### Strain along [11-20] under uniaxial stress and the volume per atom of GaAs (wurtzite)

For GaAs (wurtzite), the strain along [11-20] under uniaxial stress is varied until the volume per atom lies within 0.030 Å³ of 24.079 Å³. The volume per atom at each setting is calculated with PBE in VASP 6.6.1. Runs are available only at 0, +1.2, +2.4 and +3.6 %.

Run 1 at 0 %: 23.723 Å³.

The last result is too low. Given that stretching a crystal usually gives it more volume, the search continues with +1.2 %. The result there is 23.888 Å³.

A straight line through the last two runs reaches the target at about +2.6 %. The nearest available setting, +2.4 %, gives 24.060 Å³.

This meets the target of 24.079 Å³ within the allowed deviation. No further runs are needed.

The complete set of runs, in the order they were made, appears in the table below.

| strain (%) | volume per atom (Å³) |
|---|---|
| 0 | 23.723 |
| 1.2 | 23.888 |
| 2.4 | 24.060 |